Problem: at which pressure does the density of NiCu7 (Cmmm) reach 9.203 g/cm³, within 0.050 g/cm³? We answer this with MACE-MPA-0 calculations in MACE 0.3.16. Calculations are available only at the following settings: 0, 4, 8, 12 and 16 GPa.

The first run, at 0 GPa, gives 8.811 g/cm³. So far the result is too low. We know that pressure raises the density. Following that, the next run uses 4 GPa and yields 9.059 g/cm³.

Next, a straight line through the two latest points suggests about 6.3 GPa. The nearest available choice, 8 GPa, yields 9.284 g/cm³. The settings 4 GPa and 8 GPa are neighbours, and the target of 9.203 g/cm³ lies between their results, yet neither result is close enough. The nearer one is 8 GPa, with 9.284 g/cm³. A straight line between the two results reaches the target at about 6.6 GPa.